The question is which of the 10 crystals that contain silicon reaches a density of 4.754 g/cm³ within 0.100 g/cm³. Each candidate gets its own calculation with PW91 in SIESTA.

For all candidates the mean atomic mass is known in advance.

```
candidate         mean atomic mass (u)
Si2Ge (P3m1)                     42.93
SrCd2Si2 (P-3m1)                 73.72
SrGaSiH (P3m1)                   46.61
ZrCo2Si6 (Immm)                  41.96
SiC (NiAs type)                  20.05
MoSi2 (P6_222)                   50.71
Ir2SiGe (Pmn2_1)                121.29
ZrSi (rock salt)                 59.65
Si2Sn2C (R3m)                    61.12
Co2PtSi6 (Immm)                  53.50
```

Earlier results on crystals that contain silicon give a trend. Where the mean atomic mass is higher, the density is mostly higher. The choice of candidate follows it. The first candidate is ZrSi. Its density comes out at 5.014 g/cm³. Since this exceeds the target, the search moves to a lower mean atomic mass. Co2PtSi6 has 53.50 u and gives 6.269 g/cm³. The result for Co2PtSi6 moved away from the target, against the rule of thumb. So the mean atomic mass is not all that counts. The search goes on. To bring the value down, I turned to a crystal with a lower mean atomic mass. That was ZrCo2Si6, at 41.96 u, which gave 4.767 g/cm³. This is the crystal sought. The search took three runs.